## Searching films that contain fluorine for a target ionisation energy

Using PBEsol in GPAW, we calculate the ionisation energy of 14 films that contain fluorine one after the other until one of them comes within 0.200 eV of 3.772 eV.

From earlier calculations, the band gap of each candidate is already known. The values are listed below.

\begin{tabular}{lrrr}
\hline
candidate & crystal structure & film & band gap (eV) \\
\hline
SrBrF(100) & P4/nmm & 8.3 Å & 4.4 \\
Si3F(0001) & – & 10 Å, H-capped, F at the surface & 0.6 \\
Si4F(0001) & – & 13 Å, H-capped, F at the surface & 0.5 \\
SrCdSbF(100) & P4/nmm & 8.9 Å & 0.5 \\
BaClF(100) & P4/nmm & 10.9 Å & 5.0 \\
Na4H3F(110) & P4/mmm & 4.7 Å & 3.3 \\
Ca2PbF6(10-10) & P-3m1 & 6.8 Å & 4.6 \\
AlF3(10-10) & R-3c & 7.1 Å & 6.1 \\
KGaF4(100) & I-4m2 & 11.2 Å & 4.9 \\
ScOF(010) & P2\_1/c & 5.1 Å & 2.6 \\
KNaF2(11-20) & R-3m & 8.7 Å & 4.8 \\
NaAsClF5(001) & – & 8 Å, Cl at the surface & 3.7 \\
CaF2(001) & Pnma & 10.4 Å & 6.6 \\
ZnPbPF(100) & P4/nmm & 4.0 Å & 1.4 \\
\hline
\end{tabular}

For films that contain fluorine, earlier calculations show that the ionisation energy is mostly higher where the band gap is larger. We made use of this trend when choosing candidates.

We start with BaClF(100), which gives 6.083 eV. Since the value is too high, the next choice is Na4H3F(110), with a smaller band gap of 3.3 eV. Its result is 4.200 eV. The next candidate is chosen with a straight line through the last two results, which meets the target at a band gap of about 2.9 eV. This is closest to ScOF(010) (2.6 eV), which gives 3.823 eV. This crystal is the one the search was after. Finding it took three runs in total.